# Finding a crystal with a chosen minimum direct gap among crystals of space group C222

Here we ask which of 11 crystals of space group C222 comes within 0.20 eV of a minimum direct gap of 2.24 eV. Calculations with LDA in GPAW are run for one candidate after another. For the geometry, we relied on structures that had already been relaxed with r2SCAN.

The mean atomic mass of the candidates is already available and is listed here.

| candidate | mean atomic mass (u) |
|---|---|
| Ge2SnO6 | 40 |
| Ga6AsP5 | 54 |
| HfTi3O8 | 38 |
| In6AsP5 | 77 |
| ZrTi3O8 | 30 |
| Si2SnO6 | 30 |
| Al6AsP5 | 33 |
| Si2GeO6 | 25 |
| Si2CO6 | 18 |
| Al4Cu2AsPSe4 | 55 |
| Al2GaN3 | 28 |

For crystals of space group C222, earlier results point to an opposite trend: a higher mean atomic mass mostly means a smaller minimum direct gap. That trend guides our choice.

1. Starting with Al6AsP5, we find a minimum direct gap of 1.41 eV.
2. Too low. The next candidate should have a lower mean atomic mass, so we pick Al2GaN3, with 28 u, and get 3.37 eV.
3. Too high. The next candidate should have a higher mean atomic mass, so we pick ZrTi3O8, with 30 u, and get 2.18 eV.

This is the crystal we were looking for.